# The band gap of LiMnAsO4 (Pnma) as we varied the share of Mn replaced by Fe

The question was at which share of Mn replaced by Fe the band gap of LiMnAsO4 (Pnma) would reach 1.206 eV, within 0.001 eV, and we answered it with PBE+U calculations in SIESTA. All the crystal structures had been relaxed beforehand with PBE, and those were the structures the calculations used. Only the settings 0, 25, 50, 75 and 100 % are admissible for the calculations.

We started at 0 % and got 1.737 eV. That first run, at the outermost setting, gave a value that was too high. Nothing lay past it, so we went the other way to 50 %, and the result was 1.206 eV. This was close enough to 1.206 eV, so no further runs were needed.